Here we search for a band gap of 2.5 eV, within 0.1 eV, among 13 crystals that contain selenium. Candidates are calculated one at a time with AM05+U in VASP 6.6.1. The following table shows the mean nearest-neighbour distance for all candidates, known from earlier calculations.

```
candidate,mean nearest-neighbour distance (Å)
MgMnSe2 (P-4m2),2.573
Mg2Zn2SeS3 (P3m1),2.373
MgZn3Se2S2 (P3m1),2.365
Cd5Te3Se2 (I-4m2),2.730
Zn2Pb2SeS3 (P3m1),2.499
Hg5Te3Se2 (I-4m2),2.750
Zn2Hg2SeS3 (P3m1),2.412
Zn2CdSe3 (P3m1),2.450
CdSe (zinc blende),2.647
Zn3CdSe2S2 (P3m1),2.371
Zn2Cd2SeS3 (P3m1),2.407
BeSe (zinc blende),2.227
GaCuSeS (Cc),2.313
```

Among crystals that contain selenium, earlier results show the band gap mostly falling as the mean nearest-neighbour distance rises: a larger mean nearest-neighbour distance usually means a smaller band gap. This guides the search.

Starting with Zn2Hg2SeS3, we get a band gap of 0.4 eV. We need a higher result, which points to a smaller mean nearest-neighbour distance. BeSe, with 2.227 Å, gives 2.5 eV. The result is within the tolerance, and this crystal is the one the search was after.